Calculations with PBE in CP2K are used to determine the biaxial strain in the (0001) plane at which the density of C (P6_3/mmc) equals 3.41 g/cm³, within a tolerance of 0.01 g/cm³. Each run must use one of the following settings: -2, -1, 0, +1 and +2 %.

Starting at 0 %, the value comes out as 3.48 g/cm³.

The value obtained so far is too high. Since stretching a crystal usually lowers its density, the next run uses +1 %, which gives 3.41 g/cm³. The result falls within the tolerance, and the search stops after two runs.